**Search for a target minimum direct gap among crystals that contain aluminium**

The search covers 11 crystals that contain aluminium, with the goal of a minimum direct gap of 3.7 eV to within 0.1 eV. Candidates are calculated one by one with r2SCAN as implemented in the unnamed code. The table below lists the volume per atom of each candidate, taken from earlier calculations.

\begin{tabular}{lrr}
\hline
candidate & structure & volume per atom (Å³) \\
\hline
CaAlAsO & P6\_3mc & 18.54 \\
AlIn4N5 & R3m & 14.54 \\
AlGaSe5 & I-4 & 25.28 \\
ScAl2Cu3O6 & C2/m & 10.78 \\
Al4GaSb5 & Imm2 & 29.35 \\
Al2O3 & R-3c & 8.50 \\
AlAgS2 & I-42d & 21.23 \\
Al2GaIn2As5 & R3m & 25.02 \\
AlCuSe2 & P6\_3/mmc & 21.96 \\
Al5InP6 & P3m1 & 21.36 \\
Sc3AlGa2N6 & Cm & 12.32 \\
\hline
\end{tabular}

In earlier results for crystals that contain aluminium, those with a larger volume per atom mostly had a smaller minimum direct gap. The search relies on this trend when choosing candidates.

The first calculation is made for AlIn4N5 and yields 0.3 eV. Because the last result is too low, the search moves to a crystal with a smaller volume per atom, namely Al2O3 (8.50 Å³). The result is 7.1 eV. A straight line fitted to the previous two results reaches the target at a volume per atom of about 11.52 Å³. Of those not yet calculated, ScAl2Cu3O6 (10.78 Å³) comes nearest and yields 2.4 eV. The interval from 8.50 Å³ to 10.78 Å³ is where, according to the results and the guiding rule, the volume per atom of the wanted crystal should lie. None of the candidates not yet computed falls inside it, and the search therefore ended without a result. Its closest approach was ScAl2Cu3O6, at 2.4 eV.